**Volume per atom across crystals of space group C222: search for a target value**

Which of 8 crystals of space group C222 has a volume per atom of 27.861 Å³, within 0.700 Å³? We calculate the volume per atom for one candidate at a time with optB88-vdW in SIESTA.

For all candidates, the mean atomic mass is available beforehand, as listed below.

```
candidate,mean atomic mass (u)
Ge2BiSb3Te8,124.3
RbKMg4As2S2,43.6
Hf2TiO6,55.6
TiC2O6,18.7
Ge2BiSb3S8,69.7
Ti3Si4Ge2,44.6
Ti2WMoSi8,50.0
TiSi2O6,22.2
```

Earlier results for crystals of space group C222 show that those with a higher mean atomic mass mostly have a larger volume per atom. This guides the choice of the next candidate. The first candidate is Hf2TiO6, with a volume per atom of 22.937 Å³. To bring the result up toward the target, we choose a higher mean atomic mass: Ge2BiSb3S8 with 69.7 u, giving 24.608 Å³. The result lies below the target. We move to a higher mean atomic mass and take Ge2BiSb3Te8 (124.3 u), which yields 33.480 Å³. After three runs, the search stops without a crystal that meets the target of 27.861 Å³. The trend in the results and the guiding rule point to mean atomic mass between 69.7 u and 124.3 u. No remaining candidate lies in that interval. Ge2BiSb3S8 comes closest, with 24.608 Å³.